For SnGeSiC (R3m), I look for the strain along [0001] under uniaxial stress that brings the transverse strain to 0.22 %, with a tolerance of 0.05 %. Each run is a MACE-MPA-0 calculation in MACE. For this question, I am limited to -2, -1, +1 and +2 %.

The first run, at +2 %, gives -0.44 %. My result is too low at this point. Since a crystal that is stretched in one direction usually shrinks across it, the next setting should be -1 %. It gives 0.25 %. That is close enough to the target of 0.22 %, and I stop after two runs.